### Band gap of AlGa2B2N5 (Imm2) as a function of biaxial strain in the (001) plane

For AlGa2B2N5 (Imm2), the biaxial strain in the (001) plane is adjusted until the calculated band gap lies within 0.01 eV of 2.81 eV. All runs use LDA in VASP. The geometries were taken from a prior relaxation with rVV10. The set of permitted settings is restricted to -3.6, -2.4, -1.2 and 0 %.

Run 1: at 0 %, result 2.84 eV. An extreme setting was used first and gave a value above the target. The search is thus confined to the settings on the opposite side, of which -1.2 % is taken next. It yields 2.80 eV. The tolerance is met, and no further runs are needed. The search took two runs. Exact 2.81 eV: about -0.90 %, by interpolation between runs.